Which of these 10 films with (100) faces has an electron affinity of 0.7 eV, within 0.1 eV? The electron affinity is calculated for one candidate at a time with PBE0@PBE in GPAW 26.7.0. All structures had been relaxed with r2SCAN before these calculations.

For reference, the table below gives the band gap of the candidates, taken from earlier calculations.

| candidate | crystal structure | film | band gap (eV) |
|---|---|---|---|
| KHF2(100) | I4/mcm | 14.0 Å | 9.777 |
| MgSb2O6(100) | P4_2/mnm | 4.7 Å | 4.215 |
| Ga3As2P(100) | I-4m2 | 8.0 Å | 2.425 |
| HfO2(100) | C2/m | 18.9 Å | 5.926 |
| CaSO4(100) | Cmcm | 3.5 Å | 7.605 |
| SiGe(100) | Ama2 | 3.9 Å, H-capped | 3.485 |
| InI(100) | Cmcm | 4.7 Å | 3.364 |
| Al2GaInN4(100) | I-4 | 11.3 Å | 2.093 |
| GaB2As3(100) | Imm2 | 7.2 Å | 1.877 |
| InHO2(100) | Pmn2_1 | 6.7 Å | 4.074 |

The choice is guided by earlier results for films with (100) faces. There, crystals with a larger band gap mostly had a smaller electron affinity.

First up is InHO2(100), with an electron affinity of 4.3 eV.

Since the result is too high, we turn to KHF2(100), which has a larger band gap (9.777 eV). It gives 0.7 eV.

Found it after two runs. The search ends.